The mean nearest-neighbour distance of K4ZnAsP (R3m) as a function of the thickness of a film with (11-20) faces

We want to find the thickness of a film with (11-20) faces at which the mean nearest-neighbour distance of K4ZnAsP (R3m) reaches 2.7910 Å, within 0.0030 Å. To answer this, we run PBEsol calculations in GPAW 26.7.0. Keep in mind that runs are possible at 5.6, 8.5, 11.3 and 14.1 Å and at no other settings.

We begin at 11.3 Å, which gives 2.7765 Å.
We are too low so far, but one point alone does not show the direction. A run at 5.6 Å gives 2.7418 Å.
That took us further from the target, so we try 14.1 Å instead, on the other side, and obtain 2.7927 Å.
This is within the tolerance, so the search ends here.